At which strain along [001] under uniaxial stress does AlGa2In3N6 (Cm) reach a minimum direct gap of 0.53 eV, within 0.01 eV? We answer that by running LDA calculations in CP2K. The structures themselves were relaxed beforehand with PBE. We can only run it at -1, -0.5, 0, +0.5 and +1 %, so those are the settings to pick from.

We start at +1 % and get 0.51 eV. Too low on the first try, and that was at the end of the range, so there is nothing further in that direction. We go to +0.5 %, which comes out at 0.53 eV. This is close enough to 0.53 eV, within the tolerance, so the search is done after two runs.